**Finding a crystal with a set defect formation energy among point defects in crystals that contain gallium**

This section searches 10 point defects in crystals that contain gallium for a defect formation energy of 1.38 eV, within 0.20 eV. Each candidate is calculated in turn with r2SCAN in VASP.

The maximum shift of a host atom of each candidate is known from earlier calculations. The table lists these values.

```
candidate	crystal structure	defect	max. shift of a host atom (Å)
AlGaIn4Sb6	Pm	Sb vacancy (next to 1 Al, 1 Ga and 2 In), cell of 23 atoms	0.655
GaBP2	P3m1	P-on-Ga antisite (site 1 of 2), cell of 32 atoms	0.166
Ga2InAu2	P6_3/mmc	Au vacancy, cell of 29 atoms	0.320
Ga8Sb2As3P3	Pm	P vacancy (site 3 of 3), cell of 31 atoms	0.561
Ga2PN	P3m1	Ga vacancy (next to 4 N), cell of 31 atoms	0.256
AlGaIn2O6	P-6m2	O vacancy (next to 1 Ga and 3 In), cell of 29 atoms	0.162
Ga2In2AsP3	R3m	In-on-Ga antisite (next to 1 As and 3 P), cell of 32 atoms	0.161
ScAl2GaSe6	R3	Xe interstitial, cell of 41 atoms	2.972
Be2AlGaIr4	R-3m	Be-on-Ga antisite, cell of 32 atoms	0.057
AlGaIn2Sb4	P-4m2	Al-on-Ga antisite, cell of 32 atoms	0.008
```

The choice of candidates is guided by earlier results. For point defects in crystals that contain gallium, those with a larger maximum shift of a host atom mostly have a higher defect formation energy. The first candidate is the Al-on-Ga antisite in AlGaIn2Sb4. Its defect formation energy comes out as -0.11 eV. This result is too low. A crystal with a larger maximum shift of a host atom is therefore next. This is the Sb vacancy in AlGaIn4Sb6, with a maximum shift of a host atom of 0.655 Å. It gives 2.80 eV. A linear estimate gives about 0.339 Å for the maximum shift of a host atom. Among the remaining crystals, the Au vacancy in Ga2InAu2 at 0.320 Å is nearest. It gives 1.42 eV. This value is close enough to the target. No further crystal is checked.